A screen of films that contain tungsten by electron affinity

The question is which of 12 films that contain tungsten has an electron affinity of 3.04 eV, within 0.10 eV. To answer it, the electron affinity is calculated with r2SCAN in the unnamed code, one candidate after the other.

Below, the mean nearest-neighbour distance of each candidate is given as found in earlier calculations.

```
candidate        crystal structure    film  mean nearest-neighbour distance (Å)
WSiO4(110)                  I4_1md   4.3 Å                                1.719
WPbO4(001)                  I4_1/a   6.0 Å                                1.903
RuWO4(001)                 P-42_1m   5.7 Å                                1.829
AlWO4(110)                    C2/m   4.8 Å                                1.830
TiWO5(100)                  Pmn2_1   9.4 Å                                1.777
NiWO4(010)                    P2/c   5.6 Å                                1.807
CaWO4(101)                  I4_1/a   9.5 Å                                1.875
WSnO4(110)                  I4_1md   4.8 Å                                1.829
SrW2O6(010)                   C2/m  13.2 Å                                1.933
WMoSi2C4(11-20)               P3m1   4.6 Å                                1.871
HfWO4(100)                  Pmn2_1   9.1 Å                                1.950
CuWO4(001)                    P2/c  10.0 Å                                1.830
```

Earlier results for films that contain tungsten show that those with a larger mean nearest-neighbour distance mostly have a smaller electron affinity. This guides the choice of candidates.

The search begins with CaWO4(101). Its electron affinity is 1.55 eV. The result lies below the target. The next candidate therefore has a smaller mean nearest-neighbour distance: NiWO4(010), at 1.807 Å, which gives 5.82 eV. A linear estimate based on the last two results points to a mean nearest-neighbour distance of about 1.851 Å, and WMoSi2C4(11-20), the nearest remaining candidate at 1.871 Å, yields 4.60 eV. The search ends here without a match. From the results so far and the rule that guided the search, the wanted crystal should have a mean nearest-neighbour distance between 1.871 Å and 1.875 Å, but none of the untried candidates falls in that range. The closest result came from CaWO4(101), at 1.55 eV.